For SiS2 (I-42d), the question is which pressure brings the band gap to 2.6 eV, within 0.1 eV. This is answered by calculations with PBEsol in the unnamed plane-wave code. Runs are limited to 0, 1.5, 3 and 6 GPa, and no intermediate settings are available.

At 3 GPa, the starting point, the result is 2.3 eV.
This is too low, and a single run does not show which way to go, so a second run is made at 6 GPa. It gives 2.0 eV.
Drawing a straight line through the two most recent points gives about 0.0 GPa for the target. The closest setting we can use is 0 GPa, and it yields 2.9 eV.
A straight line through the last two runs reaches the target at about 2.0 GPa. The nearest available setting is 1.5 GPa, which gives 2.6 eV.
This lies within the tolerance, and the search is complete after four runs in total.